The target is a density of 8.00 g/cm³ ± 0.03 g/cm³ for Zr7HfN8 (C2/m). The share of N replaced by C is varied and each setting is evaluated with PET-OMat-S in UPET. Calculations are available only at the following settings: 0, 37.5, 62.5, 75 and 100 %.

At 75 %, the initial calculation yields 7.45 g/cm³.

Since the value is too low and its dependence on the setting is unknown, a second point at 100 % is calculated: 7.30 g/cm³.

Since the previous step increased the deviation, the next setting is 62.5 %, on the other side, with 7.54 g/cm³.

The change was in the right direction but insufficient. Continuing to 37.5 % gives 7.71 g/cm³.

The target is not yet reached, though the direction is correct. At 0 % the result is 7.98 g/cm³.

The target of 8.00 g/cm³ is thus reached within tolerance after five runs.